I searched for the biaxial strain in the (0001) plane that gives PbSbAsO6 (P-31c) a minimum direct gap of 3.38 eV, accepting a deviation of 0.04 eV. All runs used HSE06@PBE with GPAW 26.7.0. Structural relaxation was carried out separately, with PBEsol, prior to these calculations. Runs are possible at -2.4, -1.2, 0, +1.2 and +2.4 % and at no other settings.

At -1.2 %, the calculation gives 3.79 eV. That is too high, and a single run does not show which way to go, so the next run was at +1.2 %. It gave 3.37 eV. This meets the target within the tolerance. The search is complete after two runs.